## Elastic constant C12 among crystals of space group Fd-3m

We looked for a crystal among 8 crystals of space group Fd-3m whose elastic constant C12 is 109.7 GPa, with a tolerance of 4.0 GPa. Each candidate was calculated in turn with SevenNet-l3i5 in SevenNet. The table below lists the formation energy of each candidate, taken from earlier calculations.

| candidate | formation energy (eV/atom) |
|---|---|
| SnSe2 | -0.3356 |
| La2Zr2O7 | -3.4696 |
| Lu2Zr2O7 | -3.3991 |
| Sc2Ti2O7 | -3.1756 |
| SnS2 | -0.3742 |
| SnO2 | -1.4467 |
| SnTe2 | -0.0837 |
| Cd2Ru2O7 | -0.9706 |

For crystals of space group Fd-3m, a higher formation energy usually goes along with a lower elastic constant C12, based on earlier results. This helped us choose the next candidate.

For SnSe2, our first candidate, we get an elastic constant C12 of 21.1 GPa. This is lower than we want, so we went to Sc2Ti2O7, whose formation energy of -3.1756 eV/atom is lower. We get 111.5 GPa. This matches 109.7 GPa within the tolerance, so the search is over.